**Crystals that contain aluminium: screening for a given heat capacity at 300 K**

Which of these 11 crystals that contain aluminium has a heat capacity at 300 K of 17.5 J/(K·mol of atoms), within 0.3 J/(K·mol of atoms)? I calculated the heat capacity at 300 K with PET-OMAD-S in UPET, one candidate at a time. For each candidate, the mean nearest-neighbour distance from earlier calculations is as follows.

```
candidate     structure  mean nearest-neighbour distance (Å)
Al2Pt      antifluorite                                2.553
TiAlN2            P-4m2                                1.928
ScAl2N3           I-4m2                                1.941
AlGaNi2         Heusler                                2.483
ScAlInN3           P3m1                                2.167
AlGa3P4           P-4m2                                2.358
TiTaAl6            Cmmm                                2.696
AlAs        zinc blende                                2.459
Sc3AlO            Pm-3m                                2.349
SrAlGeH            P3m1                                2.121
ScAlAg2         Heusler                                2.818
```

The choice follows a trend seen earlier among crystals that contain aluminium, where a larger mean nearest-neighbour distance mostly goes with a higher heat capacity at 300 K. For AlGa3P4, the first one I calculated, the heat capacity at 300 K is 21.7 J/(K·mol of atoms). Since the result is above the target, I picked TiAlN2, with a smaller mean nearest-neighbour distance of 1.928 Å. Its result is 17.6 J/(K·mol of atoms). That is close enough to 17.5 J/(K·mol of atoms), so the search ends with this crystal.